This part of the work searches over biaxial strain in the (111) plane for CsPbBr3 (cubic perovskite) until its density matches 4.463 g/cm³ to within 0.006 g/cm³, using PET-OMat-S calculations in UPET. Runs are only possible at -2, -1, 0, +1 and +2 %.

First up is the run at -2 %, which gives 4.505 g/cm³. Our current value is too high, and stretching a crystal usually lowers its density. That tells us which side to search, so the next setting was -1 %, giving 4.475 g/cm³. We are heading the right way and need to go further, so the next run is at 0 %. It comes out at 4.444 g/cm³. The search ends without a match. The target of 4.463 g/cm³ falls between the results for -1 % and 0 %, two neighbouring settings, yet both miss the tolerance. -1 % comes closest at 4.475 g/cm³, and interpolating linearly puts the target at roughly -0.6 %.